For TiO2 (I4_1/amd), the question was which pressure would bring the mean nearest-neighbour distance to 1.926 Å, within 0.001 Å. Runs with PBEsol in VASP 6.6.1 were made to settle it. Runs could be carried out only at 0, 1.5, 3 and 4.5 GPa, so the search was restricted to these settings.

At 0 GPa, the first calculation gave 1.930 Å. The result so far was too high. Since pressure usually brings the atoms closer together, the next run used 3 GPa, which gave 1.922 Å.

From the last two runs, a linear estimate put the target at about 1.5 GPa. The nearest setting we could use was 1.5 GPa. It gave 1.926 Å. The value was within the tolerance of the target, which ended the search.